### Matching a wanted density among crystals that contain tellurium

The question is which of 8 crystals that contain tellurium reaches a density of 4.34 g/cm³, within 0.10 g/cm³. We answer it by calculating one candidate after the other with N12-SX in VASP. We start from the mean atomic mass of the candidates, known in advance and given in the following table.

| candidate | mean atomic mass (u) |
|---|---|
| KLiHgTe2 (I-4m2) | 100.4 |
| AlTe (rock salt) | 77.3 |
| KLiMgTe2 (I-4m2) | 65.1 |
| BiTe (rock salt) | 168.3 |
| KLiCdTe2 (I-4m2) | 82.7 |
| InTe (rock salt) | 121.2 |
| KLiZnTe2 (I-4m2) | 73.3 |
| ZnTe (rock salt) | 96.5 |

For crystals that contain tellurium, earlier results suggest that mean atomic mass and density mostly rise together. A candidate with a higher mean atomic mass is therefore likely to have a higher density, and we choose accordingly.

1. First we calculate KLiMgTe2 and find 3.54 g/cm³.
2. The value lies below the target. Moving to a higher mean atomic mass, we calculate KLiCdTe2, whose mean atomic mass is 82.7 u, and get 4.41 g/cm³.

This value is within the tolerance, so this crystal is the one we wanted.